The aim is the biaxial strain in the (001) plane that brings the density of Zn4Te3S (P-43m) to 5.489 g/cm³ within 0.005 g/cm³. The calculations use Stillinger-Weber in LAMMPS. Calculations are available only at -2.4, -1.6, -0.8 and 0 %.

The calculation at 0 %, the starting point, gives 5.382 g/cm³. It is known that stretching a crystal usually lowers its density. As the result was too low, the search moved to −0.8 % and obtained 5.418 g/cm³. A straight line through the two most recent points meets the target near −2.38 %. The run at −2.4 %, the nearest possible setting, yields 5.489 g/cm³. The target of 5.489 g/cm³ is thus met within the tolerance, and the search stops here.